This work finds, by PBEsol calculations with VASP 6.6.1, the biaxial strain in the (0001) plane for which the volume per atom of ZnCd3Se4 (P3m1) equals 26.123 Å³ to within 0.050 Å³. Runs are available at -2.25, -1.5, -0.75 and 0 % and at no intermediate values.

At 0 %, the initial calculation yields 26.750 Å³. Physical reasoning sets the next step: stretching a crystal usually gives it more volume. As the value is too high, the search continues at -1.5 % and obtains 26.274 Å³.

Following a straight line through the latest pair of runs points to roughly -1.98 %. The calculation at -2.25 % returns 26.038 Å³. The search ends without a match. Results for -2.25 % and -1.5 %, which are adjacent settings, bracket the target of 26.123 Å³, but both fall outside the tolerance. Of the two, -2.25 % comes closest at 26.038 Å³. Linear interpolation places the target near -1.98 %.